Tuning the basal-plane lattice thermal conductivity at 300 K of NaMgAs (P4/nmm) through the biaxial strain in the (001) plane

This page records a search for the biaxial strain in the (001) plane that gives NaMgAs (P4/nmm) a basal-plane lattice thermal conductivity at 300 K of 4.1 W/(m K), within 0.1 W/(m K). All runs were made with PBEsol in VASP. Only the settings -2, -1, +1 and +2 % can be used for the runs.

First, +2 % is tried. This gives 2.0 W/(m K).
Too low a value was returned by the first run, made at an extreme setting. This left settings on a single side, of which +1 % was taken next. It gave 2.5 W/(m K).
From a straight line through the last two results, the target is expected near -2.2 %. The run is made at -2 % and gives 4.1 W/(m K).
The target of 4.1 W/(m K) is reached within the tolerance. No further settings were tried.

All runs described above are listed in the table below, in the order in which they were carried out.

```
strain (%)  basal-plane lattice thermal conductivity at 300 K (W/(m K))
2                                                                   2.0
1                                                                   2.5
-2                                                                  4.1
```